# Search over pressure for a target lattice parameter c of AlGaInN3 (P3m1)

The question addressed is at which pressure the lattice parameter c of AlGaInN3 (P3m1) reaches 16.0566 Å, within 0.0080 Å. This is answered by PBE calculations in Quantum ESPRESSO 7.5. Runs are possible at 0, 1.5, 3 and 6 GPa and at no other settings.

A first run was made at 0 GPa, giving 16.2304 Å. The result so far is too high. Given that pressure usually shortens the lattice parameters, the appropriate next setting is 3 GPa, and the value obtained with it is 16.1427 Å. According to a straight line through the last two points, the target lies at about 5.9 GPa. A run at the nearest setting, 6 GPa, yielded 16.0620 Å. The value is accepted, since it falls within the tolerance of the target. The search ends after three runs.